Which of the crystals that contain silicon has the wanted effective hole mass?

The aim here is to find, among 10 crystals that contain silicon, one with an effective hole mass of 1.712 mₑ to within 0.070 mₑ. Each candidate is calculated in turn using r2SCAN in GPAW. From earlier calculations, we have the following values of minimum direct gap for the candidates.

| candidate | structure | minimum direct gap (eV) |
|---|---|---|
| SiGe9 | Imm2 | 0.68 |
| NaLiSiH6 | F-43m | 2.52 |
| Ti2SiSnO8 | Imm2 | 2.09 |
| HfSiGePbO8 | P-1 | 1.81 |
| TiSi2GeO8 | P3m1 | 5.10 |
| Zr2SiGeO8 | I-4 | 4.83 |
| Na3SiH7 | P4/mbm | 2.94 |
| Si9Ge | I-4 | 1.49 |
| ZnSiN2 | R-3m | 3.43 |
| Si3Ge11 | Cm | 1.09 |

Looking at earlier results for crystals that contain silicon, a larger minimum direct gap usually comes with a larger effective hole mass. The search makes use of this. We begin with Si9Ge, whose effective hole mass comes out as 0.210 mₑ. The value falls short, so we move to Na3SiH7, with a larger minimum direct gap of 2.94 eV, and obtain 2.895 mₑ. From a linear estimate based on the last two results, the target lies at a minimum direct gap of about 2.30 eV. Among those left, Ti2SiSnO8 is nearest (2.09 eV) and gives 1.716 mₑ. It therefore matches the target of 1.712 mₑ, and the search is complete.